Using VASP 6.6.1 with LAK, I determine which of 11 crystals of space group P2_1/c has a band gap of 0.8 eV, to within 0.2 eV, by calculating one candidate after another. All structures used here had first been relaxed with r2SCAN.

The table lists the known mean atomic mass of each candidate.

```
candidate  mean atomic mass (u)
ZrSe2                      83.1
PdPtAs4                   100.2
NbGaO4                     37.8
LuYAl2O6                   41.4
TiO2                       26.6
Sr2TaInO6                  56.7
SiGeO4                     27.5
K2GeBr6                    70.0
CrF2                       30.0
Ba2TaBiO6                  76.1
LuScAl2O6                  37.0
```

Guide for the search: among crystals of space group P2_1/c, earlier results show that a higher mean atomic mass mostly comes with a smaller band gap.

My first calculation is for PdPtAs4. It gives 0.0 eV.

Since the result falls short of the target, I choose ZrSe2, with a lower mean atomic mass of 83.1 u. It yields 0.8 eV.

That matches the target of 0.8 eV within the tolerance, and I stop after two runs.